Which biaxial strain in the (001) plane brings the strain normal to the plane of SiGeO4 (Cmmm) to -0.847 %? We accept results within 0.090 %. Each run is done with GPAW at the PBE level. Runs are only possible at -1.5, -0.75, +0.75 and +1.5 %.

At +0.75 %, the first calculation gives -0.416 %.

The search stands at a value that is too high. It is known that a crystal that is stretched in a plane usually gets thinner across it. Following that, the next setting is +1.5 %. It gives -0.810 %.

That is close enough to -0.847 %. We stop after two runs.